Find the share of Mg replaced by Zn for which the volume per atom of MgO (rock salt) is 9.71 Å³, to within 0.01 Å³. The volume per atom comes from vdW-DF-cx calculations in SIESTA. The available settings are 0, 25, 50, 75 and 100 %. There are no runs at any other setting.

At 50 %, the result is 9.77 Å³.

Too high, and one run alone gives no direction. At 0 % the result is 9.65 Å³.

Draw a straight line through the last two points: it hits the target near 25 %. We take 25 %, the closest setting, and get 9.71 Å³.

That meets the target of 9.71 Å³ within the tolerance, which ends the search.